**Selection from crystals that contain zinc by bulk modulus**

The bulk modulus is to be calculated, candidate by candidate, for 15 crystals that contain zinc until one matches 151.7 GPa within 4.0 GPa. All runs use SevenNet-0 in SevenNet 0.13.0. The candidates and their formation energy, as obtained in earlier calculations, are:

\begin{tabular}{lrr}
\hline
candidate & structure & formation energy (eV/atom) \\
\hline
ZnCdGeO4 & Imma & -1.369 \\
Mg2Zn3O5 & Imm2 & -1.939 \\
Mg2ZnCuO4 & P-6m2 & -1.805 \\
ZnBe2Cd2Te5 & R3m & -0.387 \\
Zr3Hf2NbZn6 & Cmm2 & -0.154 \\
ZnIn2O4 & spinel & -1.549 \\
K2ZrZnSe4 & F-43m & -0.780 \\
Ti2ZnCdO6 & R3 & -2.356 \\
K2ZnCdF6 & P4/mmm & -2.471 \\
KMg3ZnAsO3 & Amm2 & -1.533 \\
ZnIn4CdO8 & F-43m & -1.510 \\
ZnBe3SeO3 & Pm & -1.793 \\
K2ZnH4 & I4/mmm & -0.168 \\
ZnAl4CuO8 & F-43m & -2.484 \\
Zn4CdO5 & Cm & -1.367 \\
\hline
\end{tabular}

Prior data on crystals that contain zinc link a higher formation energy with a lower bulk modulus in most cases. This relation directs the search.

Starting with K2ZnH4, we obtain a bulk modulus of 26.3 GPa.

To raise the result, the search moves to a lower formation energy with Ti2ZnCdO6 (-2.356 eV/atom), which gives 152.7 GPa.

The search ends with Ti2ZnCdO6, whose result of 152.7 GPa matches 151.7 GPa after two runs.